This search targets a band gap of 1.23 eV (within 0.01 eV) for ZrHf2TiBr4N4 (single layer), varying the biaxial strain in its plane. All runs use LDA in GPAW. Runs can be performed at 0, +0.75, +1.5 and +2.25 %, but not at any intermediate setting.

Starting at 0 %, we obtain 1.33 eV.

A value that is too high at an end setting leaves only one direction open. Moving that way, we try +0.75 % next and find 1.28 eV.

The last two runs suggest, on a straight line, a setting of about +1.50 %. We use +1.5 % and get 1.23 eV.

This lies within the tolerance, which completes the search.